Among 12 crystals of space group Cm that contain sulfur, one with a band gap of 2.606 eV within 0.080 eV is sought. Candidates are calculated one after another using GLLB-SC in GPAW. All structures had been relaxed with PBEsol prior to the calculations reported here. The candidates and their previously known mean atomic mass are as follows.

```
candidate,mean atomic mass (u)
Zn3Cd3SeS5,64.4
Zn3Cd3Te5S,100.3
Zn2Cd2SeS3,66.3
Cd6TeSe4S,95.8
Mg3Cd3Se2S4,58.0
Zn4Te2SeS,78.5
Ge2Bi2Te3SeS,117.5
CdPb4SeS4,114.8
Mg3Hg3Se2S4,80.1
Mg3Zn3Se2S4,46.3
Zn2SO,44.7
Ge3Te2S,84.2
```

Earlier calculations on crystals of space group Cm that contain sulfur indicate that mean atomic mass and band gap mostly move in opposite directions: a higher mean atomic mass usually accompanies a smaller band gap. The candidates are chosen accordingly. The initial calculation, for Zn3Cd3Te5S, yields 1.348 eV. As the result falls short of the target, the next candidate has a lower mean atomic mass. This is Zn3Cd3SeS5, at 64.4 u, which gives 2.575 eV. This crystal is therefore the one sought, and the search ends.